## Volume per atom of AlMo3C2 (P6_3/mmc) as a function of biaxial strain in the (0001) plane

Calculations with r2SCAN in the unnamed code determine the biaxial strain in the (0001) plane at which the volume per atom of AlMo3C2 (P6_3/mmc) comes to 12.0 Å³, within 0.1 Å³. Runs are available only at -2.4, -1.2, 0, +1.2 and +2.4 %.

A first calculation at 0 % yields 12.4 Å³.

It is known that stretching a crystal usually gives it more volume. The value so far being too high, −2.4 % was chosen next and gave 12.1 Å³. This lies within the tolerance of the target, so the search ends.